Selection of a crystal by band gap from crystals with the rock-salt structure that contain oxygen

To identify which of 8 crystals with the rock-salt structure that contain oxygen reaches a band gap of 5.254 eV, within 0.200 eV, the candidates are calculated in turn with HSE06 in the unnamed plane-wave code.

Each candidate is listed below with its mean atomic mass, known in advance.

```
candidate,mean atomic mass (u)
SrO,52
CaO,28
BeO,13
PbO,112
TaO,98
HgO,108
ZrO,54
CdO,64
```

Among crystals with the rock-salt structure that contain oxygen, a smaller band gap is mostly seen where the mean atomic mass is higher, according to earlier results. This guides the selection.

The search starts with CdO, giving 0.896 eV.

Too low a value is obtained, so the search moves to a lower mean atomic mass. For CaO, with 28 u, the result is 5.313 eV.

The target value of 5.254 eV is reached with this crystal, after two runs in total.